The task is to find the biaxial strain in the (001) plane at which Nb (bcc) has a volume per atom of 18.12 Å³, within 0.02 Å³. For this, calculations are made with r2SCAN+SOC in the unnamed plane-wave code. Calculations can be run only at the following settings: -1.5, -0.75, 0, +0.75 and +1.5 %.

First, the calculation is run at 0 %, giving 18.00 Å³.

So far the result is too low. It is known that stretching a crystal usually gives it more volume. Accordingly, +1.5 % is tried next, and 18.21 Å³ is obtained.

A straight line through the last two runs reaches the target at about +0.86 %. The nearest setting available is +0.75 %, where 18.11 Å³ is obtained.

The result is close enough to the target, 18.12 Å³, and no further runs are needed. In total, three runs were made.